We look for the biaxial strain in the (111) plane that gives MgTe2 (Pa-3) a maximum zone-centre phonon frequency without LO shift of 229.6 cm⁻¹, to within 1.0 cm⁻¹, using PET-OMat-S+D3(BJ) in UPET. The setup allows runs at -1.5, -0.75, 0, +0.75 and +1.5 % and at no other settings.

First run at +1.5 %: 226.7 cm⁻¹.

At the extreme setting tried first, the value is too low, so only one direction is open. The next run takes +0.75 % and returns 229.6 cm⁻¹. The value is close enough to 229.6 cm⁻¹, so the search closes after two runs.